This section describes a search among 15 crystals of space group Cm for a mean nearest-neighbour distance of 1.97 Å, within a tolerance of 0.03 Å. Each candidate was calculated in turn with AM05 as implemented in SIESTA.

For all candidates, the mean atomic mass is already known. The values are given in the following table.

```
candidate	mean atomic mass (u)
Al2GaIn3N6	46.02
In8SbAsP6	81.32
AlGa2P3	43.23
Na4SiGeO6	24.06
SiGe	50.36
AlB6As3N4	26.62
BaSrTi2O6	41.67
PbBi3	208.53
SiC	20.05
Cu2AgTeS3Cl	61.77
AlB6P3N4	17.20
AlB6Sb3N4	36.65
InBSb2	92.29
Mg2TiSiO6	22.06
MgZnO2	30.42
```

Among crystals of space group Cm, a higher mean atomic mass mostly goes with a larger mean nearest-neighbour distance, according to earlier results. This guides which candidate to try next. For the first candidate, Mg2TiSiO6, the calculation yields a mean nearest-neighbour distance of 1.78 Å. Since the result is too low, we moved to a higher mean atomic mass and calculated Al2GaIn3N6 (46.02 u), obtaining 1.97 Å. This crystal is the one we were looking for, and the search ends here.